Among 11 sheets that contain boron, one with a minimum direct gap of 4.11 eV, within 0.10 eV, is sought. The minimum direct gap is calculated for one candidate after another with rev-vdW-DF2 in VASP 6.6.1.

The table below lists the mean nearest-neighbour distance of the candidates as known from earlier calculations.

| candidate | form | mean nearest-neighbour distance (Å) |
|---|---|---|
| B2SeC | 2 layers | 1.7447 |
| B3P2N | single layer | 1.5959 |
| BAs | single layer | 1.9559 |
| BSb | single layer | 2.1561 |
| B2AsN | 2 layers | 1.5966 |
| InB2N3 | 3 layers | 1.5678 |
| BN | parallel, B over B | 1.4485 |
| AlB5N6 | 2 layers | 1.4886 |
| B2O3 | 2 layers | 1.3739 |
| AlBCO | single layer | 1.7114 |
| BP | 5 layers | 1.8530 |

It is known from earlier results for sheets that contain boron that the minimum direct gap is mostly smaller when the mean nearest-neighbour distance is larger. The search is directed accordingly. For B2AsN, taken first, the minimum direct gap is found to be 1.42 eV. The result falls short of the target, and a candidate with a smaller mean nearest-neighbour distance is therefore chosen, namely B2O3 (1.3739 Å). It yields 5.47 eV. Linear estimation from the last two results gives a mean nearest-neighbour distance of about 1.4487 Å. The nearest remaining candidate, BN (1.4485 Å), is calculated and gives 4.09 eV. This crystal matches the target of 4.11 eV, and the search is stopped.